# Selecting crystals that contain selenium by band gap

Among 11 crystals that contain selenium, one with a band gap of 1.397 eV within 0.060 eV is sought. LDA calculations in PySCF 2.15.1 treat one candidate at a time. The geometries were relaxed with PBEsol prior to these calculations. The candidates and their mean atomic masses, known in advance:

```
candidate      structure  mean atomic mass (u)
Zn2SeS             P-4m2                    60
Al2GaInSe6            P1                    71
GeSn3Se4             R3m                    93
MgSe            wurtzite                    52
TaNb3Se6              Pm                    93
Zn3CdSe4           P-43m                    78
SnPb4Te4Se           R3m                   154
Pb2TeSe           P4/mmm                   155
HgSe            wurtzite                   140
Zn2SeS               R3m                    60
Zn2Cu4SiGeSe8       Amm2                    70
```

In earlier results for crystals that contain selenium, those whose mean atomic mass is higher mostly have a smaller band gap. The selection follows this rule, restricted to crystals that contain selenium.

First candidate: HgSe, giving 0.000 eV. This is too low, so a crystal with a lower mean atomic mass is next: Al2GaInSe6, with 71 u. It gives 1.127 eV. Linear estimate: a mean atomic mass of about 54 u. The nearest remaining candidate, MgSe (52 u), gives 2.282 eV. A linear estimate through the last two points gives a mean atomic mass of about 67 u, so Zn2Cu4SiGeSe8, at 70 u, is next. It yields 0.000 eV. Too low: the search moves to a lower mean atomic mass, choosing Zn2SeS (P-4m2) (60 u). The result is 1.411 eV. This crystal is the one sought, and the search ends after five runs.